## Finding the biaxial strain in the (010) plane that gives NaIO2F2 (Cmcm) a chosen band gap

At which biaxial strain in the (010) plane does the band gap of NaIO2F2 (Cmcm) equal 4.23 eV, within 0.01 eV? Calculations with PBEsol in VASP settle it. Settings are fixed in advance. They are -1.2, 0, +1.2 and +2.4 %, and runs are possible at these only.

The search starts at 0 %. The result is 4.17 eV.
The result lies below the target. A second setting is needed to see the trend. At -1.2 %, the value is 4.11 eV.
A straight line through the last two runs reaches the target at about +1.2 %. The nearest available setting is +1.2 %. It gives 4.23 eV.
This lies within the tolerance. The search took three runs.

The runs above are summarized in the table below. They are listed in the sequence in which they were run.

| strain (%) | band gap (eV) |
|---|---|
| 0 | 4.17 |
| -1.2 | 4.11 |
| 1.2 | 4.23 |